## Crystals of space group I4/mmm: selection by effective electron mass

Among 8 crystals of space group I4/mmm, a crystal with an effective electron mass of 0.27 mₑ ± 0.02 mₑ is sought. Candidates are calculated one by one with LDA in FLEUR MaX-R8.1. Lattice parameters and atomic positions come from an earlier relaxation with PBEsol. Values of the band gap from earlier calculations are given for each candidate in the table below.

| candidate | band gap (eV) |
|---|---|
| Ca2ZnN2 | 0.65 |
| Sc3In2N5 | 0.33 |
| AlIn4N5 | 0.35 |
| Li2NiH4 | 0.38 |
| Li2PdH4 | 1.04 |
| Li2PtH4 | 1.57 |
| Al2GaN3 | 2.44 |
| K2HgF4 | 1.72 |

Among crystals of space group I4/mmm, a larger band gap mostly goes with a larger effective electron mass, according to earlier results. The choice of the next candidate follows this trend.

Starting with K2HgF4 gives 0.66 mₑ.

Since the result exceeds the target, the search turns to Li2PdH4, whose band gap is smaller, at 1.04 eV. Its result is 0.33 mₑ.

Too high. Moving to a smaller band gap, Ca2ZnN2 (0.65 eV) is calculated next and gives 1.25 mₑ.

The rule fails for Ca2ZnN2, whose result is further from the target. The band gap is not all that counts. Since the result exceeds the target, the search turns to Sc3In2N5, whose band gap is smaller, at 0.33 eV. Its result is 0.28 mₑ.

With a deviation from 0.27 mₑ inside the tolerance, this crystal is the one sought.